## Candidate search by maximum zone-centre phonon frequency without LO shift across crystals of three elements

Question: which of 13 crystals of three elements has a maximum zone-centre phonon frequency without LO shift of 587.4 cm⁻¹, within 10.0 cm⁻¹? The maximum zone-centre phonon frequency without LO shift is calculated for one candidate at a time with SevenNet-0 in SevenNet. For each candidate, the volume per atom is already known from earlier calculations:

```
candidate,volume per atom (Å³)
Si5GeSn2 (Cmm2),23.9
Ta2W3C5 (P-6m2),11.1
Zr3Ge3N8 (R-3m),12.1
W3Mo2C5 (P-6m2),10.5
BaNbO3 (cubic perovskite),14.3
Al4SnO8 (C2/m),10.9
TiSiC2 (Pmc2_1),11.6
CuAg2Sn (Heusler),18.0
AlInO3 (R-3),10.9
AlIn4N5 (I4/mmm),12.3
InCuO (Pma2),17.4
ZrHf5N6 (C2/m),11.8
LiTlF4 (R-3m),12.8
```

For crystals of three elements, earlier results link a larger volume per atom to a lower maximum zone-centre phonon frequency without LO shift in most cases. The choice of candidates follows that trend. First up is TiSiC2, at 749.2 cm⁻¹. Too high. Moving to a larger volume per atom, the next candidate is BaNbO3 (14.3 Å³), which gives 455.0 cm⁻¹. The next choice follows a straight line through the last two results, which reaches the target at a volume per atom near 13.1 Å³. Nearest remaining is LiTlF4 (12.8 Å³), with 436.8 cm⁻¹. LiTlF4 goes against the rule of thumb, showing that volume per atom does not fully determine the result. Further candidates follow. Since the result falls short, Zr3Ge3N8 is chosen for its smaller volume per atom of 12.1 Å³. Result: 806.7 cm⁻¹. That is too high, so a crystal with a larger volume per atom is next: AlIn4N5, with a volume per atom of 12.3 Å³. It gives 594.1 cm⁻¹. Target of 587.4 cm⁻¹ met. This crystal is the one the search was after.